At what biaxial strain in the (0001) plane does the band gap of MgHgS2 (R3m) come to 0.568 eV, within 0.009 eV? To find out, calculations were run with PBEsol in VASP. Calculations are available only at the settings -3, -1.5, 0, +1.5 and +3 %.

The first run, at -1.5 %, gives 0.735 eV. A second point is needed, as the value is too high but one run cannot show which way to go. At +1.5 %, the result is 0.641 eV. A straight line through the last two runs reaches the target at about +3.8 %. The nearest available setting is +3 %, which gives 0.564 eV. This meets the target of 0.568 eV within the tolerance, and the search concludes after three runs.